In2AsP (P-4m2): control of the mean nearest-neighbour distance by variation of the pressure

The aim is to identify the pressure for which the mean nearest-neighbour distance of In2AsP (P-4m2) equals 2.560 Å to within 0.003 Å. This is addressed by calculations with VASP at the PBE level. Only the settings 0, 1, 2 and 4 GPa could be sampled in the runs.

The first calculation, at 0 GPa, gives 2.616 Å. The last value was found to be too high. This points to the side of 2 GPa, because pressure usually brings the atoms closer together, and a value of 2.585 Å was obtained with that setting. A straight line through the last two results reaches the target at about 3.6 GPa. The nearest available setting, 4 GPa, gives 2.559 Å. This result meets the target within the tolerance. The search was accordingly concluded, three runs having been made in all.